We search 11 crystals of space group R3 that contain oxygen for a band gap of 1.132 eV. The tolerance is 0.100 eV. Candidates are calculated one after the other with AM05 in SIESTA 5.4.2. Earlier calculations provide the following values of formation energy.

```
candidate   formation energy (eV/atom)
LaScAlBiO6                      −2.671
AlGa3O6                         −2.147
AlGaIn2O6                       −1.966
La3ScO6                         −3.413
ZnCdSn2O6                       −1.429
Mg2HfGeO6                       −2.616
Li2BiAsO6                       −1.295
Li2BiSbO6                       −1.339
Li2BiPO6                        −1.582
YAl3O6                          −3.108
Mg2GeSnO6                       −2.037
```

The choice follows a trend from earlier results for crystals of space group R3 that contain oxygen: where the formation energy is higher, the band gap is mostly smaller.

We start with La3ScO6. It gives 4.028 eV.

Since the value is too high, we try AlGaIn2O6. Its formation energy of −1.966 eV/atom is higher. The result is 1.937 eV.

A straight line gives about −1.409 eV/atom for the formation energy. Among the remaining crystals, ZnCdSn2O6 (−1.429 eV/atom) is nearest. The result is 1.083 eV.

This crystal is the one sought, and the search stops.